**Finding the biaxial strain in the (111) plane that gives MnSi (P2_13) the wanted maximum atomic spin moment**

Let's find which biaxial strain in the (111) plane brings the maximum atomic spin moment of MnSi (P2_13) to 1.09 μB, within 0.01 μB. The calculations use PBE in VASP. We can only run the calculation at a fixed set of settings, namely 0, +1, +2 and +3 %.

Our first setting is 0 %, and it gives 1.04 μB.

So the opening run was at the edge of the range, and it gave too low a value. There is no room to go further out, which means every remaining candidate is on one side. We take +2 % next and get 1.09 μB. So the result falls within the tolerance, and the search is finished after two runs.